Screening crystals of four elements for a target maximum zone-centre phonon frequency without LO shift

A search was undertaken among 13 crystals of four elements for a maximum zone-centre phonon frequency without LO shift of 624.00 cm⁻¹, within 20.00 cm⁻¹. Candidates are treated individually, with PBEsol in the unnamed code.

Earlier calculations provide the volume per atom for every candidate, as set out in the following table.

| candidate | structure | volume per atom (Å³) |
|---|---|---|
| NbMo3CN3 | P3m1 | 10.107 |
| Al6NiCuPt2 | P3m1 | 15.022 |
| CaZrAl2O6 | R32 | 9.792 |
| BaZrAl2O6 | R32 | 10.744 |
| AlIn2AsP2 | Cm | 24.399 |
| AlGaInSb3 | Cm | 30.629 |
| TiTaMo2Si4 | Pmm2 | 14.789 |
| BaSrZr2O6 | R3m | 14.386 |
| Hf2Ti2C3N | R-3m | 10.925 |
| La2ScInO6 | P2_1/c | 13.496 |
| Al4CoNiRu2 | I4/mmm | 12.410 |
| Nb2WCN2 | Amm2 | 10.557 |
| K2TaNbO6 | Cm | 12.741 |

Earlier results for crystals of four elements show that those with a larger volume per atom mostly have a lower maximum zone-centre phonon frequency without LO shift, and this guides the choice of candidates. The search started from Nb2WCN2, for which the calculated maximum zone-centre phonon frequency without LO shift is 651.03 cm⁻¹. The last result is too high, so a crystal with a larger volume per atom was taken next: Hf2Ti2C3N, with a volume per atom of 10.925 Å³. It gave 708.91 cm⁻¹. The result for Hf2Ti2C3N moved away from the target, contrary to the rule of thumb, which indicates that volume per atom is not the only factor. The search continues. Since the value exceeds the target, the next candidate was chosen with a larger volume per atom. This is La2ScInO6, at 13.496 Å³, and the result was 627.78 cm⁻¹. The result matches the target of 624.00 cm⁻¹, so this is the crystal that was looked for.